## Step by step: setting the density of TaNbS4 (P-6m2) with the biaxial strain in the (0001) plane

Here we search for the biaxial strain in the (0001) plane that gives TaNbS4 (P-6m2) a density of 5.52 g/cm³, to within 0.01 g/cm³. The calculations are done with rVV10, using the unnamed plane-wave code. It helps to know from the start that runs are possible only at 0, +0.8, +1.6 and +2.4 % and at no setting in between.

The search starts at +1.6 %, where the result is 5.50 g/cm³. The value so far is too low. We know that stretching a crystal usually lowers its density, so the next setting should lie on the side this points to. We try +0.8 %, which gives 5.56 g/cm³. Here no available setting gives the target. The neighbouring settings +0.8 % and +1.6 % give results on either side of 5.52 g/cm³, yet both fall outside the tolerance. The nearest result comes from +1.6 %, which gives 5.50 g/cm³. If we draw a straight line between the two results, it meets the target at about +1.33 %.